**Selection of a crystal with a given ionisation energy from films with (100) faces**

Target: ionisation energy of 7.464 eV, tolerance 0.100 eV. Candidates: 10 films with (100) faces. Method: r2SCAN. Program: the unnamed code. Calculations are made one candidate at a time.

For each candidate, the band gap from earlier calculations is as follows.

```
candidate         crystal structure                    film  band gap (eV)
PbSbS2Br(100)                  C2/m                  13.7 Å           1.22
SrBiClO2(100)                  Cmcm                  11.4 Å           2.08
BeAg2SnSe4(100)                 I-4                   8.8 Å           1.18
MgSb2O6(100)               P4_2/mnm                   7.0 Å           2.44
Zn2GeSnAs4(100)                 I-4                  14.4 Å           0.58
MgAg2GeTe4(100)               I-42m                  12.7 Å           0.47
Zr5Ti5S2O18(100)                  –  10 Å, S at the surface           2.73
LaAgSO(100)                  P4/nmm                  12.3 Å           1.45
WO3(100)                     P4/ncc                   5.2 Å           3.23
TiWO5(100)                   Pmn2_1                   9.4 Å           1.51
```

Among films with (100) faces, a larger band gap has mostly gone with a higher ionisation energy in earlier results. The next candidate is chosen on this basis.

Starting with SrBiClO2(100), the calculation yields an ionisation energy of 6.146 eV.

To raise the result, Zr5Ti5S2O18(100) is chosen, whose band gap is larger (2.73 eV). Its value is 7.492 eV.

This crystal is the one sought, and the search ends.